## A search among crystals of four elements for a chosen band gap

Among 8 crystals of four elements, I wanted to find one with a band gap of 2.78 eV, allowing 0.10 eV. Rather than calculating all of them, I computed the band gap with LDA in GPAW 26.7.0 for one candidate after another. The crystal structures used here had previously been relaxed with PBEsol. For each candidate the mean atomic mass is already known. It is listed in the following table.

| candidate | structure | mean atomic mass (u) |
|---|---|---|
| HfSi2SnO8 | P3m1 | 40 |
| Cr2Mo2CN3 | P3m1 | 44 |
| LaPt2GePb | Pmm2 | 162 |
| ScInSi2O7 | C2 | 30 |
| Ca2TiGeN4 | I-4 | 32 |
| K2PtI3Br | Amm2 | 105 |
| Cs2AgSbCl6 | Fm-3m | 71 |
| Sr2HfTiO6 | Pmm2 | 50 |

To choose among the candidates, I rely on a trend seen in earlier results for crystals of four elements: where the mean atomic mass is higher, the band gap is mostly smaller. I began with ScInSi2O7, for which the band gap comes out as 3.45 eV. This is too high, so I turned to a crystal with a higher mean atomic mass: Sr2HfTiO6, whose mean atomic mass is 50 u. It gives 2.36 eV. As the value is too low, I went on to Ca2TiGeN4, whose mean atomic mass of 32 u is lower. The calculation gives 2.74 eV. This crystal is the one sought, and three runs were enough to find it.